To find the biaxial strain in the (0001) plane at which Ba2LaSbO6 (R-3) has a band gap of 3.66 eV, within 0.02 eV, a series of PBE calculations was run in the unnamed plane-wave code. Only the settings -2, -1, 0, +1 and +2 % were available for the runs.

The search begins at 0 %, with a result of 3.85 eV. The first value lies above the target, but with only one point the direction is unclear. A second run at -1 % gives 3.94 eV. A linear estimate from the last two results places the target near +2.1 %, so the next run is at +2 %, the closest available setting. It yields 3.66 eV. This meets the target of 3.66 eV within the tolerance, so the search stops after three runs.

All runs are collected in the following table in the order in which they were carried out.

```
strain (%),band gap (eV)
0,3.85
-1,3.94
2,3.66
```